The aim is to identify which of 12 crystals of three elements has a mean nearest-neighbour distance of 2.86 Å within 0.04 Å. Candidates are calculated one after another with MACE-MPA-0 in MACE 0.3.16.

The following table gives the known mean atomic mass of every candidate.

```
candidate	structure	mean atomic mass (u)
MnCoSn4	I422	98
AgAu2Pd	P-6m2	152
NdFeSi	P4/nmm	76
AgInTe2	P3m1	119
TaMo3C4	Pm-3m	65
MoTeO6	P4/mmm	40
Al5CoNi4	P4/m	43
NiPd5Ge3	Amm2	90
LiBSe2	R3m	44
Si3Ge4Sn	Cm	62
Ti2HgN2	P4mm	65
Zr2CN4	P-3m1	36
```

The choice of candidates is guided by earlier results for crystals of three elements, in which a higher mean atomic mass mostly goes with a larger mean nearest-neighbour distance.

1. The first candidate is TaMo3C4, for which a mean nearest-neighbour distance of 2.20 Å is obtained.
2. The last result falls short of the target. A candidate with a higher mean atomic mass is therefore calculated: AgInTe2 (119 u), which yields 2.80 Å.
3. A higher mean atomic mass is sought in the next candidate because the last result lies below the target. This leads to AgAu2Pd, with 152 u, which gives 2.88 Å.

This is within the tolerance around the target of 2.86 Å, so this crystal is the one sought. The search is ended after three runs.